At what share of N replaced by O does the lattice parameter c of HfWN2 (P-6m2) come to 5.840 Å, within 0.004 Å? The runs below, done with PET-OMAD-S in UPET, answer this. Keep in mind that we can run it at 0, 5.56, 12.5 and 25 %, and at no other setting.

The first setting tried was 25 %, and it gave 5.937 Å. The first run was at one end of the available settings, and its result came out too high. That leaves only the settings on one side, so the next run used 12.5 %, which gives 5.864 Å. Drawing a straight line through the last two results puts the target at roughly 8.4 %. The closest setting I could use was 5.56 %, and it gave 5.850 Å. A linear estimate from the last two runs gives about 0.6 %. The next run was therefore at 0 %, the nearest available setting, with a result of 5.839 Å. This result is close enough to 5.840 Å, so no further runs are needed. The search took four runs in total.